Sought: the biaxial strain in the (010) plane that gives Si7Ge (C2/m) a density of 2.63 g/cm³, within 0.01 g/cm³. All runs were made with MACE-MPA-0 in MACE. No settings other than -1.5, -0.75, 0, +0.75 and +1.5 % were considered in the calculations.

The first run, at 0 %, gives 2.69 g/cm³. The next run used +0.75 %, which gave 2.66 g/cm³. This setting was chosen on the side indicated by physics, since stretching a crystal usually lowers its density and the preceding value was too high. A straight line through the last two runs reaches the target at about +1.50 %. The nearest available setting is +1.5 %, which gives 2.63 g/cm³. The target 2.63 g/cm³ is thereby reached within the tolerance, and no further runs were made.

A complete record of the runs, arranged in the order in which they were made, is given in the table below.

```
strain (%)  density (g/cm³)
0                      2.69
0.75                   2.66
1.5                    2.63
```